At which biaxial strain in the (0001) plane does the minimum direct gap of InS (P-6m2) come to 0.609 eV, within 0.040 eV? The question was answered with r2SCAN+rVV10 calculations carried out in VASP. The geometries were taken from an earlier relaxation with PBE+D3(BJ). Runs are available at -1.5, 0, +1.5 and +3 % and at no other settings, which means the setting in question can only be one of these.

The search begins at 0 %, where the result is 1.151 eV. As the result is too high and the direction of change is not yet known, the next run is placed at -1.5 %, which yields 1.427 eV. A linear estimate from the last two results places the target near +2.9 %. The closest setting available is +3 %, where the value is 0.590 eV. The result is within the tolerance of the target, which concludes the search.